We want the formation energy of SiO2 (P6_322) to come to -1.6649 eV/atom, within 0.0700 eV/atom, by changing the share of Si replaced by Sn. Calculations with r2SCAN-L in VASP show when it does. Keep in mind that runs can be done at 0, 25, 50, 75 and 100 % and nowhere in between.

A first run at 0 % gives -2.8375 eV/atom.

The first result, taken at an end of the range, was too low. That leaves settings on one side only, so we go on with 50 %, which yields -2.0783 eV/atom.

From the last two runs, a linear estimate puts the target at about 77 %. At 75 %, the nearest available setting, the result is -1.7013 eV/atom.

This is within the tolerance, so the search stops here.